Which biaxial strain in the (010) plane gives the wanted band gap for MgGeN2 (P2_1/c)

Question: at which biaxial strain in the (010) plane does the band gap of MgGeN2 (P2_1/c) come to 2.43 eV, within 0.01 eV? I answer it with revTPSS calculations in VASP. Only -2, -1, 0, +1 and +2 % can be computed, so I stay with those.

I start at 0 %. It gives 2.48 eV. That is above the target. I cannot yet tell the direction, so I run +2 % as well. Result: 2.36 eV. A straight line through the last two runs reaches the target at about +0.8 %. The nearest setting available is +1 %, which gives 2.43 eV. That is within the tolerance, so I stop here.

The table lists every run so far, in the order of execution.

```
strain (%)	band gap (eV)
0	2.48
2	2.36
1	2.43
```